LaY3Pt4Bi4 (Cm): biaxial strain in the (001) plane required for a target mean nearest-neighbour distance

The question is at which biaxial strain in the (001) plane the mean nearest-neighbour distance of LaY3Pt4Bi4 (Cm) reaches 2.874 Å, within 0.001 Å. Calculations with PBEsol in VASP answer it. No settings other than -1.2, 0, +1.2 and +2.4 % were accessible to the calculations.

The first run, at 0 %, gives 2.865 Å. The result is too low, and because stretching a crystal usually moves its atoms apart, the search moves to +1.2 %, where the value is 2.872 Å. The target lies further on, and the run at +2.4 % yields 2.874 Å. The result meets the target of 2.874 Å within the tolerance, so the search stops here.